Progress on screening crystals of three elements by minimum direct gap

This search goes through 13 crystals of three elements looking for a minimum direct gap of 1.14 eV, within 0.05 eV. We run PBE+D3(BJ) in GPAW on one candidate at a time. Here is the volume per atom of every candidate, as found in earlier calculations.

| candidate | structure | volume per atom (Å³) |
|---|---|---|
| CaMg2Bi2 | P-3m1 | 29.1 |
| CuAsBr4 | C2/m | 26.1 |
| Si6GeC5 | P31m | 11.8 |
| HfSn3S8 | P-3m1 | 22.4 |
| AlCuCl4 | P2/m | 20.7 |
| WMo3S8 | Pmm2 | 17.3 |
| CuBiS2 | Pnma | 21.4 |
| AlBiO3 | R3c | 11.2 |
| Ga2HgS4 | I-4 | 22.6 |
| W2Se3S | Pmn2_1 | 19.2 |
| HfSnSe4 | C2/m | 25.1 |
| WMoSe4 | Pmmn | 19.7 |
| Al3Sb2As | Imm2 | 26.8 |

Previous calculations on crystals of three elements show a pattern: where the volume per atom is larger, the minimum direct gap is mostly smaller. This steers our choice.

1. First up is CuBiS2, with a minimum direct gap of 0.73 eV.
2. Since we fell short, the next candidate is W2Se3S, whose volume per atom is smaller at 19.2 Å³. It comes out at 1.14 eV.

This crystal meets the target of 1.14 eV, which completes the search.